This search uses PBE in CP2K 2026.2 to find out at which strain along [11-20] under uniaxial stress the volume per atom of Nb3V3As2 (R32) comes to 15.372 Å³, within 0.007 Å³. For this, the options are -0.8, 0, +0.8 and +1.6 %, with nothing outside that list.

Run one is at 0 % and comes out at 15.323 Å³.

+0.8 % comes next, because the value is too low and stretching a crystal usually gives it more volume. This run gives 15.371 Å³. That falls within tolerance, which finishes the search in two runs.